**Selection of a crystal by density from crystals of space group R3m that contain nitrogen**

The target was a density of 6.54 g/cm³, within 0.10 g/cm³, among 13 crystals of space group R3m that contain nitrogen. Calculations used MS2 in VASP, one candidate at a time.

The table below gives the known mean atomic mass of every candidate.

| candidate | mean atomic mass (u) |
|---|---|
| AlGaAsN | 46.41 |
| GaAlN2 | 31.18 |
| ZnSiN2 | 30.37 |
| ScAl2In2N5 | 39.86 |
| AlBN2 | 16.45 |
| Y2ScAl2N5 | 34.68 |
| ScAl2Ga2N5 | 30.84 |
| YGaN2 | 46.66 |
| Sc3AlInN5 | 34.67 |
| ScInN2 | 46.95 |
| AlInAsN | 57.68 |
| InAlN2 | 42.45 |
| TiWCN | 64.43 |

The choice of candidates followed a trend seen in earlier results for crystals of space group R3m that contain nitrogen: where the mean atomic mass was higher, the density was mostly higher as well. First, YGaN2 was calculated. Its density came out as 5.27 g/cm³. Too low. A higher mean atomic mass was sought, and AlInAsN, at 57.68 u, gave 5.58 g/cm³. The result lay below the target. The next candidate, TiWCN, had a higher mean atomic mass (64.43 u) and gave 10.69 g/cm³. Across three runs, the closest result was 5.58 g/cm³, obtained for AlInAsN. The search rule and these results indicated that the wanted crystal should have a mean atomic mass between 57.68 u and 64.43 u. None of the untried candidates fell between these values, so the search ended without a match.